Tuning the minimum direct gap of Zr2HfGeO8 (I-4) by biaxial strain in the (001) plane

Which biaxial strain in the (001) plane gives Zr2HfGeO8 (I-4) a minimum direct gap of 4.424 eV, within 0.010 eV? Runs with PBE in GPAW settle it. All crystal structures had been relaxed with PBEsol before these calculations. You can run the calculation at -1, -0.5, 0, +0.5 and +1 %, but at no other setting.

A first calculation at 0 % yields 4.360 eV. That is too low, and one run does not show which way to go, so a second run follows at -1 %: 4.475 eV. The linear estimate from the last two runs is about -0.56 %, so the next run is at -0.5 %, the closest available setting: 4.419 eV. The result is close enough to 4.424 eV, and the search ends here.

The following table gives every run described above, listed in the order of execution.

| strain (%) | minimum direct gap (eV) |
|---|---|
| 0 | 4.360 |
| -1 | 4.475 |
| -0.5 | 4.419 |